Picking one of the crystals that contain cobalt by its formation energy

Here is the question. Which of these 11 crystals that contain cobalt has a formation energy of 0.344 eV/atom, within 0.030 eV/atom? We calculate the formation energy one candidate at a time, with PBE in GPAW 26.7.0. Each candidate comes with a known mean atomic mass. The table shows these values.

```
candidate          mean atomic mass (u)
CoNiPd2 (Cmmm)                     82.6
AlCoCu2 (P2/m)                     53.3
GaTlCo4Re2 (R-3m)                 110.3
CoAuSi2 (Pmc2_1)                   78.0
Al2CoPt (Heusler)                  77.0
VCoSi (Pnma)                       46.0
Al2FeCo (Pmc2_1)                   42.2
CoNi2Ge6 (Immm)                    68.0
Mn3CoNi2P3 (Amm2)                  48.2
Ti2TaCo8Mo (P3m1)                  70.3
TaNbCo6 (P4/mmm)                   78.4
```

Earlier results for crystals that contain cobalt show a trend. Those with a higher mean atomic mass mostly have a higher formation energy. We use this to guide the choice.

1. We start with CoNiPd2. The result is 0.057 eV/atom.
2. The result is too low, so the next mean atomic mass should be higher. GaTlCo4Re2 has 110.3 u. It gives 0.357 eV/atom.

That is close enough to the target. This crystal is the one, and it took two runs to find.